**A search among crystals of space group R-3m for a given Young's modulus**

Calculations with SevenNet-l3i5+D3(BJ) in SevenNet 0.13.0 are made one candidate at a time to find which of 9 crystals of space group R-3m has a Young's modulus of 237.29 GPa, within 7.00 GPa.

The mean nearest-neighbour distance of each candidate is known from earlier calculations and is listed below.

```json
[
  {"candidate": "Ge3SnBi4O14", "mean nearest-neighbour distance (Å)": 2.0312},
  {"candidate": "Mg4ZnO5", "mean nearest-neighbour distance (Å)": 2.1041},
  {"candidate": "NaBiSe2", "mean nearest-neighbour distance (Å)": 2.9527},
  {"candidate": "NaAsSe2", "mean nearest-neighbour distance (Å)": 2.7759},
  {"candidate": "NaSbSe2", "mean nearest-neighbour distance (Å)": 2.9000},
  {"candidate": "Li3AgBr4", "mean nearest-neighbour distance (Å)": 2.7278},
  {"candidate": "Mg2AlGa3O8", "mean nearest-neighbour distance (Å)": 1.9585},
  {"candidate": "Sb2Se3", "mean nearest-neighbour distance (Å)": 2.8375},
  {"candidate": "Sc4GaN5", "mean nearest-neighbour distance (Å)": 2.2078}
]
```

As a guide, earlier data on crystals of space group R-3m show that the Young's modulus is mostly lower for those whose mean nearest-neighbour distance is larger.

For NaBiSe2, the first candidate, the Young's modulus comes out as 49.30 GPa. Since the value falls short of the target, a crystal with a smaller mean nearest-neighbour distance is chosen next. This is Mg4ZnO5, at 2.1041 Å, which gives 236.20 GPa. This matches the target within the tolerance, so this crystal is the one sought.